Target: a Fermi velocity of 3.926 ×10⁵ m/s for LaPd2 (P6/mmm), within 0.020 ×10⁵ m/s. Setting to vary: biaxial strain in the (0001) plane. Each value is calculated with PBEsol in FLEUR MaX-R8.1. The available settings are -2, -1, 0, +1 and +2 %. No other values can be run.

The first run is at 0 %. It gives 4.162 ×10⁵ m/s. That is above the target. A single run cannot tell the direction, so we also try −1 %. It gives 4.059 ×10⁵ m/s. A straight line through the last two runs reaches the target at about −2.3 %. The nearest available setting is −2 %. It gives 3.930 ×10⁵ m/s. The result lies within the tolerance, so the search is over.